# Searching point defects in crystals that contain zirconium for a given gap between filled and empty levels

Out of 11 point defects in crystals that contain zirconium, which one has a gap between filled and empty levels of 4.53 eV, to within 0.20 eV? I calculated the candidates one by one with HSE06 in the unnamed code. Here is the distance to the site's neighbours for each candidate, taken from earlier calculations:

\begin{tabular}{lrrr}
\hline
candidate & crystal structure & defect & mean distance to neighbours (Å) \\
\hline
ZrO2 & P2\_1/c & Sb-doped, cell of 48 atoms & 2.204 \\
LiZrAlPd & F-43m & Na-doped, cell of 32 atoms & 2.802 \\
ScZrAgS4 & Imma & Cl-doped, cell of 28 atoms & 2.767 \\
ScZrAgSe4 & Imma & Al-doped, cell of 28 atoms & 2.583 \\
SrZrO3 & Pnma & S-doped, cell of 40 atoms & 2.420 \\
ZrSiO4 & I4\_1/amd & Se-doped, cell of 48 atoms & 2.098 \\
Zr3TiO8 & P-43m & Hf-doped, cell of 48 atoms & 1.994 \\
Zr2Te3Se & – & Hf-doped, sheet, cell of 36 atoms & 2.882 \\
BaZrO3 & cubic perovskite & H-doped, cell of 40 atoms & 2.179 \\
ZrZnN2 & P3m1 & Ge-doped, cell of 36 atoms & 2.536 \\
Ba2ZrO4 & I4/mmm & S-doped, cell of 35 atoms & 2.478 \\
\hline
\end{tabular}

In point defects in crystals that contain zirconium, the distance to the site's neighbours and gap between filled and empty levels have tended to move in opposite directions in earlier results: a larger distance to the site's neighbours mostly means a smaller gap between filled and empty levels. That guides the search.

The first candidate is Cl-doped ScZrAgS4, with a gap between filled and empty levels of 0.00 eV.

Too low, so the next choice is Se-doped ZrSiO4, whose distance to the site's neighbours is smaller at 2.098 Å. The result is 4.47 eV.

That is within tolerance, so this crystal is the answer to the search.